The task is to find the thickness of a film with (110) faces at which CuTe (rock salt) has a density of states near the Fermi level of 1.10 states/eV per atom, to within 0.03 states/eV per atom. The calculations use PBEsol in GPAW. The calculations can be set up for the following settings and no others: 3.8, 5.7, 7.6 and 9.5 Å.

Starting at 7.6 Å gives 0.63 states/eV per atom. This is too low, and one run does not show which way to go. A second run at 9.5 Å gives 0.47 states/eV per atom.

The wrong direction was taken. On the other side, at 5.7 Å, the result is 0.74 states/eV per atom. The last step went the right way but not far enough. The next run, at 3.8 Å, gives 1.10 states/eV per atom. The deviation from the target of 1.10 states/eV per atom is within the tolerance, so no further runs are needed.